My aim in this section is to find the share of Zn replaced by Mg at which Zn5CdTe6 (Cm) attains a mean nearest-neighbour distance of 2.66 Å, to within 0.01 Å. The calculations were done with PBEsol, using VASP 6.6.1. Calculations are available only at the following settings: 0, 20, 60, 80 and 100 %.

A first calculation at 0 % yields 2.64 Å. I began at one end of the range of settings, and the result there was too low. All remaining candidates lie on the opposite side, so the second run uses 20 %. It gives 2.66 Å. This lies within the tolerance of the target, so I end the search here, after two runs.